This entry searches 15 crystals that contain zinc for a density of 7.677 g/cm³ within 0.200 g/cm³, calculating one candidate at a time by LDA in VASP. Known beforehand is the mean atomic mass of each candidate. It is listed here.

| candidate | structure | mean atomic mass (u) |
|---|---|---|
| Mg2Zn3CdO6 | Cm | 37.76 |
| Cu2ZnSnS4 | I-4 | 54.93 |
| PrZnSbO | P4/nmm | 86.01 |
| ZnHgS2 | P3m1 | 82.52 |
| Ba2ZnWO6 | Fm-3m | 61.99 |
| ZnSnSb2 | I-42d | 106.90 |
| MgZn4CdO6 | R3 | 41.19 |
| ZnHgSeS | P4/mmm | 94.25 |
| ZnCo2Au | C2/m | 95.05 |
| ZnHg3Se4 | P-43m | 122.88 |
| Mg3ZnPt3Sn | Pmm2 | 105.28 |
| Ti4ZnSnN2 | P-6m2 | 50.45 |
| ZnPbSeS | P4/mmm | 95.90 |
| ZnSiN2 | R3m | 30.37 |
| ZnNiCu2 | P4/mmm | 62.79 |

The choice is guided by a trend seen earlier for crystals that contain zinc. Where the mean atomic mass is higher, the density is mostly higher as well. For ZnCo2Au, the first candidate, the result is 12.694 g/cm³. Since the result lies above the target, I choose a candidate with a lower mean atomic mass. It is ZnSiN2 (30.37 u), and the result is 4.932 g/cm³. Drawing a straight line through the two latest results, I expect the target at a mean atomic mass of roughly 53.24 u. Among those left, Cu2ZnSnS4, at 54.93 u, is nearest, and I obtain 4.824 g/cm³. The result for Cu2ZnSnS4 moved away from the target, against the rule of thumb, so mean atomic mass is not all that counts. I continue the search. To bring the value up I take ZnHgSeS, whose mean atomic mass of 94.25 u is higher. It yields 8.204 g/cm³. A linear estimate from the last two results places the target near a mean atomic mass of 88.12 u. The closest remaining candidate is PrZnSbO (86.01 u). It gives 7.500 g/cm³. This crystal fits 7.677 g/cm³, and it ends the search after five runs.